Candidates: 11 films that contain silicon. Target: an ionisation energy of 6.25 eV, within 0.10 eV. Method LDA, code GPAW 26.7.0, one candidate per run. All calculations start from structures previously relaxed with PBEsol. The band gap of each candidate is known from previous calculations:

```
candidate            crystal structure                     film  band gap (eV)
SiC(110)                   zinc blende          9.3 Å, H-capped            2.0
Si2GeN4(010)                    P2_1/m                    6.0 Å            1.6
SnSiO4(100)                    P-42_1m                    6.7 Å            1.7
ZrSiO4(110)                          –    9 Å, O at the surface            4.2
SiGe(110)                  zinc blende         13.8 Å, H-capped            0.8
MgSiAs2(11-20)                       –  10 Å, As at the surface            0.4
Sc2Si2O7(110)                     C2/m                   10.1 Å            4.1
Mg5Si5Bi2As8(11-20)                  –  10 Å, Bi at the surface            0.2
TiSiC2(11-20)                     P3m1                    6.5 Å            0.8
Si3N4(0001)                     P6_3/m                    7.3 Å            1.9
Si3Ge(11-20)                       R3m          5.8 Å, H-capped            1.4
```

Earlier results for films that contain silicon show that those with a larger band gap mostly have a higher ionisation energy. This guides the choice.

Starting with Mg5Si5Bi2As8(11-20) gives an ionisation energy of 4.64 eV. To bring the value up, SnSiO4(100) is taken next, with a larger band gap of 1.7 eV. It gives 7.80 eV. The result exceeds the target. Next is a crystal with a smaller band gap, MgSiAs2(11-20) (0.4 eV), which gives 4.91 eV. Too low. The next choice is Si2GeN4(010), whose band gap is larger at 1.6 eV. It yields 6.29 eV. This is the crystal sought, and the search ends.